This entry records a search for the isotropic strain that brings the volume per atom of TiAl (P4/mmm) to 16.03 Å³, with a tolerance of 0.07 Å³. Each run uses PBE in the unnamed plane-wave code. Calculations are available only at -1.89, -0.36, 0 and +5.2 %.

A first run at +5.2 % yields 18.91 Å³. At this stage the result is too high. It is known that a stretched lattice has more volume per atom, so the search moved to −0.36 %, which gave 16.07 Å³. As this is within the tolerance around the target, the search ends.